Among 9 films with (110) faces, which one has an ionisation energy of 5.01 eV, within 0.05 eV? We calculate the ionisation energy one candidate at a time with LAK in VASP. All crystal structures had been relaxed with PBE before these calculations were run.

Each candidate's band gap is already known from earlier calculations, and the table below lists them:

| candidate | crystal structure | film | band gap (eV) |
|---|---|---|---|
| AlAs(110) | zinc blende | 4.1 Å | 2.41 |
| InP(110) | zinc blende | 10.5 Å | 1.67 |
| LiSi2N3(110) | Cmc2_1 | 13.8 Å | 4.33 |
| Cd3Se2S(110) | Cmc2_1 | 4.2 Å | 2.60 |
| AlSb(110) | zinc blende | 17.6 Å | 1.09 |
| TaAlO4(110) | C2/m | 3.6 Å | 4.73 |
| KNaCl2(110) | – | 8 Å, K at the surface | 5.13 |
| CdTe(110) | zinc blende | 7.0 Å | 1.82 |
| LaYSc2In2N6(110) | – | 10 Å, La at the surface | 0.82 |

Earlier results for films with (110) faces show that a larger band gap mostly goes with a higher ionisation energy, and we use that to pick the next candidate. First up is CdTe(110), which gives 5.49 eV. We're above the target, so we pick AlSb(110), whose band gap of 1.09 eV is smaller. That gives 5.01 eV. So this is the crystal we were looking for.